Calculations with PBEsol, run in VASP, were set up to find the strain along [1-100] under uniaxial stress at which the transverse strain of Fe2TeSe (P-6m2) reached −0.786 %, give or take 0.080 %. Only a fixed set of settings was available for the simulations: -3, -1.5, +1.5 and +3 %.

The initial run was made at −1.5 % and gave 0.440 %.

The value so far was too high. Since a crystal that is stretched in one direction usually shrinks across it, the next run used +1.5 %, which gave −0.407 %.

Drawing a straight line through the two latest results suggested about +2.8 %. The nearest setting, +3 %, gave −0.804 %.

That was close enough to −0.786 %, and the search ended after three runs.